Screening crystals of two elements for a target minimum direct gap

Which of 13 crystals of two elements has a minimum direct gap of 1.2 eV, within 0.2 eV? Runs with revTPSS in VASP test one candidate at a time. These calculations start from structures relaxed with another method, r2SCAN.

Known mean atomic mass of the candidates:

```
candidate,mean atomic mass (u)
Si7Ge3 (Imm2),41.45
ZnS (R3m),48.72
TiO2 (I4_1/amd),26.62
InCl3 (R-3c),55.29
ZnS (zinc blende),48.72
InBr3 (R-3c),88.63
InF3 (R-3c),42.95
Al2O3 (C2/m),20.39
Sc2Se3 (R-3c),65.37
CsSb (P2_1/c),127.34
ZrO2 (P2_1/c),41.07
CdP4 (P2_1/c),47.26
CsSb (P2_12_12_1),127.34
```

Among crystals of two elements, a higher mean atomic mass mostly goes with a smaller minimum direct gap, according to earlier results. We use this to choose the next candidate.

ZnS (R3m) is calculated first. The minimum direct gap is 2.3 eV.

This is too high. The next choice is Sc2Se3, whose mean atomic mass is higher, at 65.37 u. It gives 1.3 eV.

The result is within the tolerance. This crystal is the answer. The search took two runs.